Finding the pressure that gives In3CuAg2Au9 (P3m1) a chosen lattice parameter a

For In3CuAg2Au9 (P3m1), the aim is a lattice parameter a of 4.5177 Å, within 0.0050 Å. The pressure is varied, and each setting is calculated with PBE in SIESTA. Runs can be carried out at 0, 2, 4, 6 and 8 GPa, and at no other setting.

At 0 GPa, the first calculation gives 4.6025 Å. The value so far is too high. It is known that pressure usually shortens the lattice parameters. The next run therefore uses 4 GPa, which gives 4.5454 Å. Fitting a straight line through the last two runs suggests about 5.9 GPa. At 6 GPa, the nearest available setting, the value is 4.5209 Å. With this value the target is reached within the tolerance. The search is complete.

The table below lists all runs described above. They appear in the order in which they were made.

```
pressure (GPa)   a (Å)
0               4.6025
4               4.5454
6               4.5209
```